The aim is to identify, among 13 crystals of three elements, a crystal whose maximum zone-centre phonon frequency without LO shift is 597.36 cm⁻¹ within 20.00 cm⁻¹. Calculations with PET-OMat-S in UPET 0.3.1 are performed on one candidate at a time.

The mean nearest-neighbour distances of the candidates are known from previous calculations and are given below.

| candidate | mean nearest-neighbour distance (Å) |
|---|---|
| Sc5InN6 (C2/m) | 2.24 |
| Si2GeC (P-4m2) | 2.08 |
| HfAu2S3 (Cc) | 2.34 |
| Mo3Si3C5 (Cm) | 1.92 |
| HfCrN2 (Imm2) | 2.13 |
| NbMo5N6 (P-3m1) | 2.18 |
| FeCoNi2 (Pmm2) | 2.48 |
| NbMnC2 (Amm2) | 1.90 |
| YMnGa (P4/nmm) | 2.71 |
| NbWSi4 (Amm2) | 2.60 |
| TaNbCo4 (R-3m) | 2.51 |
| ZnCd3S4 (P-43m) | 2.45 |
| Ag3PTe4 (I-42m) | 2.64 |

The choice of candidates rests on earlier findings for crystals of three elements, according to which their mean nearest-neighbour distances and maximum zone-centre phonon frequencies without LO shift mostly vary in opposite directions.

1. The initial candidate, Ag3PTe4, gives a value of 274.87 cm⁻¹.
2. As the result is too low, Sc5InN6 is chosen next, its mean nearest-neighbour distance of 2.24 Å being smaller. It produces 606.90 cm⁻¹.

With this value the search is complete, as this crystal meets the requirement.